Tuning the maximum zone-centre phonon frequency without LO shift of BP (wurtzite) by biaxial strain in the (0001) plane

Runs with PBE in Quantum ESPRESSO search for the biaxial strain in the (0001) plane that brings the maximum zone-centre phonon frequency without LO shift of BP (wurtzite) to 833.5 cm⁻¹, within 3.0 cm⁻¹. The available settings are -2, -1, 0, +1 and +2 %, and nothing in between can be run.

A first calculation at 0 % returns 796.8 cm⁻¹. That is too low. One run cannot show which way to go, so a second one follows at −1 %. It gives 816.2 cm⁻¹. The last two results, joined by a straight line, point to about −1.9 %. At −2 %, the closest setting, the value is 835.3 cm⁻¹. This lies within the tolerance. Done in three runs.